### Identifying a crystal among crystals that contain nitrogen with a required Young's modulus

Among 9 crystals that contain nitrogen, a crystal with a Young's modulus of 349 GPa, within 20 GPa, is sought. The candidates are calculated individually with PBE in Quantum ESPRESSO. The volume per atom of each candidate is known from earlier calculations and is listed below.

| candidate | volume per atom (Å³) |
|---|---|
| Si3N4 (Fd-3m) | 8.442 |
| YInN2 (P4/nmm) | 13.933 |
| Al3InN4 (Cmmm) | 9.659 |
| Al3BN4 (P-43m) | 9.386 |
| RbScCdN2 (P-4m2) | 21.756 |
| Y3GaN4 (P-43m) | 16.622 |
| Nb2MoCN2 (P-6m2) | 10.842 |
| AlGaIn2N4 (Pm) | 13.482 |
| SiGeN2O (P2_1) | 13.201 |

Previous calculations on crystals that contain nitrogen show that a lower Young's modulus is mostly found together with a larger volume per atom. The next candidate is chosen with this in mind. Calculation begins with SiGeN2O, which gives 179 GPa. The value lies below the target. Moving to a smaller volume per atom, the next choice is Al3BN4 (volume per atom: 9.386 Å³), with the result 356 GPa. With this result inside the tolerance, the crystal is identified and the search stops.